This section seeks, among 13 crystals of space group R3m, one whose mean nearest-neighbour distance is 2.61 Å within 0.04 Å. Each candidate is calculated in turn with rev-vdW-DF2 in VASP. The mean atomic mass is already known for every candidate and is listed below.

| candidate | mean atomic mass (u) |
|---|---|
| HfGeSnC | 95 |
| SnPbTeSe2 | 122 |
| Sb2TeO2 | 81 |
| SiGeP2 | 41 |
| NaAlBrN | 36 |
| Hg4SnTe4Se | 151 |
| SnPb4SeS4 | 115 |
| NbSe2 | 84 |
| Si4GeSnC4 | 35 |
| Ga3BiTe4Se2 | 109 |
| InPO3 | 39 |
| MgSiAsP | 40 |
| ZnFePBr | 58 |

For crystals of space group R3m, earlier results indicate that a higher mean atomic mass usually comes with a larger mean nearest-neighbour distance. The search uses this as a guide.

With MgSiAsP as the first candidate, the result is 2.37 Å. Since the value is too low, a crystal with a higher mean atomic mass is chosen next. This is ZnFePBr, with 58 u, and it gives 2.48 Å. Linear estimation from the last two results gives a mean atomic mass of about 79 u. Of the remaining crystals, Sb2TeO2, at 81 u, lies nearest, and it yields 2.50 Å. With the value too low, NbSe2 follows, having a higher mean atomic mass of 84 u. It gives 2.61 Å. Since the result is close enough to the target of 2.61 Å, this is the crystal sought, found after four runs.